The question for BaZrO3 (cubic perovskite) is this: at which biaxial strain in the (001) plane does its band gap come to 2.802 eV, within 0.020 eV? Calculations with AM05 in Quantum ESPRESSO 7.5 will tell us. In answering this, we are restricted to the settings at which a run can be made, namely 0, +1.5, +3 and +4.5 %.

The search opens with a run at +3 %, which gives 2.906 eV. We are above the target and need a second point to see which way to go. At +4.5 % the calculation gives 2.799 eV. Since this is within the tolerance of the target, the search ends at this point. By interpolation between the runs, we can place the exact value of 2.802 eV at roughly +4.46 %.